Tuning the volume per atom of TaW2MoS8 (Pmm2) by strain along [100] under uniaxial stress

The task is to find the strain along [100] under uniaxial stress at which TaW2MoS8 (Pmm2) has a volume per atom of 17.85 Å³, to within 0.02 Å³. The calculations use rev-vdW-DF2 in VASP. The choice of settings is limited to -3, -2, -1 and 0 %.

We start at 0 % and obtain 18.19 Å³. The value so far is too high. Since stretching a crystal usually gives it more volume, the next run uses -1 %. It gives 18.08 Å³. The linear estimate from the last two runs is about -3.1 %. We use the closest setting, -3 %, and get 17.84 Å³. The deviation from the target of 17.85 Å³ is within the tolerance, so no further runs are needed.